Determination of the number of layers at which WS2 (P6_3/mmc) attains a target electron affinity

The number of layers at which the electron affinity of WS2 (P6_3/mmc) reaches 3.98 eV, within 0.02 eV, was sought by calculations at the LDA level with PySCF. Structural relaxation had been performed with PBE+D3(BJ) before the calculations reported here. No runs can be carried out except at 1, 2, 3 and 4 layers.

The starting point was 3 layers, for which 3.93 eV was found. The first value lies below the target. To establish which way to proceed, a second run was carried out at 4 layers. The result was 3.98 eV. This lies within the tolerance, and the search is ended.